Search over pressure for a prescribed minimum direct gap in BaF2 (fluorite)

The aim is to find the pressure at which the minimum direct gap of BaF2 (fluorite) equals 7.135 eV to within 0.030 eV. Calculations were performed with PBEsol in Quantum ESPRESSO. Within this data set, the setting takes the values 0, 4, 8 and 12 GPa only.

The search starts at 0 GPa, with a result of 6.845 eV. An end setting was used first and its value is too low. Only one side is left to search, and 4 GPa comes next, with 7.117 eV. The deviation from the target of 7.135 eV is within the tolerance, and the search ends after two runs.